### Finding a target minimum direct gap among crystals of space group R3m

Here we search 9 crystals of space group R3m for a minimum direct gap of 0.8 eV, allowing 0.1 eV. The calculations use PBE0@PBE in GPAW 26.7.0 and treat one candidate at a time. The crystal structures were not relaxed with the same method. That step had already been done with PBE+D3(BJ).

We already know the mean atomic mass of each crystal, and the table gives these values.

| candidate | mean atomic mass (u) |
|---|---|
| MoSeS | 69 |
| WTeSe | 130 |
| Mg2PCl | 29 |
| CaMgPCl | 33 |
| AlBPN | 21 |
| CdSnS2 | 74 |
| Al2TeSe | 65 |
| NaLuH2F2 | 40 |
| Bi2TeSeS | 131 |

Among crystals of space group R3m, a higher mean atomic mass has mostly gone together with a smaller minimum direct gap in earlier results. This helps us decide which candidate to try next. We start the search with NaLuH2F2 and obtain 6.4 eV. This is too high, so we turn to a crystal with a higher mean atomic mass: Bi2TeSeS, whose mean atomic mass is 131 u. It gives 0.8 eV. Since this falls within the tolerance, this crystal is the answer, found after two runs.